The target was a density of 5.425 g/cm³ for Ag5Cl4F (I4/mmm), with a tolerance of 0.010 g/cm³, and the setting to find was the biaxial strain in the (001) plane. All runs used r2SCAN in VASP 6.6.1. Only the settings -1.2, 0, +1.2 and +2.4 % were available for runs, so I could not check anything in between.

The first run, at 0 %, gave 5.455 g/cm³.

The result so far was too high, and stretching a crystal usually lowers its density. That pointed to +2.4 % as the next setting, which gave 5.313 g/cm³.

The target was bracketed by the runs at 0 % and +2.4 %. A run at +1.2 %, between those, gave 5.385 g/cm³.

The target of 5.425 g/cm³ could not be reached with the available settings. It sat between the results for the adjacent settings 0 % and +1.2 %, neither of which was within the tolerance. 0 % was the closer one, at 5.455 g/cm³, and linear interpolation suggested about +0.5 %.